Using PBE in Quantum ESPRESSO, we determine at which biaxial strain in the (0001) plane the strain normal to the plane of BP (wurtzite) comes to -0.176 %, within 0.020 %. For this question, results exist at -2, -1, +1 and +2 % only.

Run one is made at -1 %. It gives 0.110 %. Because a crystal that is stretched in a plane usually gets thinner across it, a result that is too high tells us which side to search on. The next run uses +1 % and gives -0.097 %. A straight line through the last two runs reaches the target at about +1.8 %. The nearest available setting is +2 %, which gives -0.184 %. This is close enough to -0.176 % to stop, after three runs in total.